Which of 10 crystals of three elements has a minimum direct gap of 5.6 eV, within 0.2 eV? The minimum direct gap is calculated with GLLB-SC in GPAW, one candidate at a time. Structural relaxation preceded these calculations and was carried out with PBEsol.

The mean atomic mass of each candidate is already known and is listed below.

| candidate | mean atomic mass (u) |
|---|---|
| Cd5SeS4 (Imm2) | 76.93 |
| MgGeO3 (R-3) | 28.99 |
| TiSi5N8 (Pm) | 21.45 |
| MgZn7O8 (P3m1) | 38.12 |
| ZrTiO4 (P2_1/m) | 33.85 |
| LiAsO3 (R-3c) | 25.97 |
| SiGe5C6 (P31m) | 38.61 |
| Sc3GaO6 (R3) | 30.06 |
| AlIn3Sb4 (P-4m2) | 107.31 |
| ScBiO3 (P4mm) | 60.39 |

The choice of candidates follows a trend seen in earlier results for crystals of three elements, where a higher mean atomic mass mostly goes with a smaller minimum direct gap.

For MgGeO3, the first candidate, the minimum direct gap comes out as 6.8 eV. Since the value exceeds the target, a crystal with a higher mean atomic mass is chosen next. This is SiGe5C6, at 38.61 u, which gives 1.2 eV. The linear estimate from the last two results is a mean atomic mass of about 31.05 u. Sc3GaO6, with 30.06 u, is the nearest remaining candidate. Its result is 7.5 eV. A straight line through the last two results puts the target at a mean atomic mass of about 32.64 u. Of the remaining candidates, ZrTiO4 comes nearest (33.85 u) and gives 5.6 eV. The result agrees with the target of 5.6 eV within the tolerance. The search ends with this crystal.